We look among 12 crystals that contain boron for an elastic constant C11 of 272.3 GPa within 9.0 GPa, calculating one candidate after another with LDA in SIESTA.

Earlier calculations give the mean nearest-neighbour distance of each candidate:

```
candidate  structure  mean nearest-neighbour distance (Å)
B2PN             R3m                               1.6757
B2PN            P3m1                               1.6810
BN             P-6m2                               1.4458
BSb            P-6m2                               2.1378
BP             P-6m2                               1.8510
B2PN           P-6m2                               1.6841
AlBAsN           R3m                               1.7830
ScBN2         P4/mmm                               2.0712
B2SbAs         P-4m2                               2.1395
AlBN2           P3m1                               1.6344
AlBAs2         P-4m2                               2.2114
BAs            P-6m2                               1.9460
```

In earlier results for crystals that contain boron, mean nearest-neighbour distances and elastic constants C11 mostly move in opposite directions, a larger mean nearest-neighbour distance going with a lower elastic constant C11. This guides the choice.

The first candidate is ScBN2, with an elastic constant C11 of 492.3 GPa. To come down, the search turns to a larger mean nearest-neighbour distance: AlBAs2 (mean nearest-neighbour distance 2.2114 Å) yields 191.6 GPa. A straight line through the last two results puts the target at a mean nearest-neighbour distance of about 2.1738 Å. Nearest among those left is B2SbAs (2.1395 Å), which gives 266.9 GPa. This is the crystal sought. The search took three runs.